**Finding the pressure that gives Al2NiRh (P4/mmm) a chosen change in volume per atom**

Using PBE in GPAW, we will search for the pressure at which the change in volume per atom of Al2NiRh (P4/mmm) comes to −0.86 %, allowing a deviation of 0.10 %. Keep in mind that runs can only be done at the following settings: 1.5, 3, 4.5 and 6 GPa.

As a first run, we take 6 GPa. This gives −3.15 %.
The first run already used a setting at the end of the range, and its value came out too low. That leaves only the settings on one side of it, so the next run uses 3 GPa. It gives −1.64 %.
Using a straight line through the two latest results, the estimate is about 1.5 GPa. The closest setting we can use is 1.5 GPa, and it yields −0.84 %.
Since this lies within the tolerance, no further runs are needed.